Density among crystals of two elements

The question considered here is which of 8 crystals of two elements has a density of 3.2 g/cm³, within 0.2 g/cm³. The density is calculated for one candidate at a time with RPBE in GPAW.

The candidates, together with their known mean atomic mass, are as follows:

```
candidate          mean atomic mass (u)
GaP (zinc blende)                    50
NbC (rock salt)                      52
InTe (rock salt)                    121
ScF3 (ReO3 type)                     25
SnS (Cmmm)                           75
LiCl (rock salt)                     21
CuI (zinc blende)                    95
Cu2O (Pn-3m)                         48
```

Among crystals of two elements, a higher mean atomic mass has generally gone together with a higher density in earlier results, and the search makes use of this.

The first calculation concerns NbC, and the result is 7.7 g/cm³.

Being too high, this result points to a crystal with a lower mean atomic mass. The choice falls on ScF3 (25 u), which yields 2.5 g/cm³.

Being too low, this result points to a crystal with a higher mean atomic mass. The choice falls on Cu2O (48 u), which yields 5.7 g/cm³.

The search ends without a match. From the results so far and the rule that guided the search, the wanted crystal should have a mean atomic mass between 25 u and 48 u. None of the untried candidates falls in that range. The closest result was that of ScF3, at 2.5 g/cm³.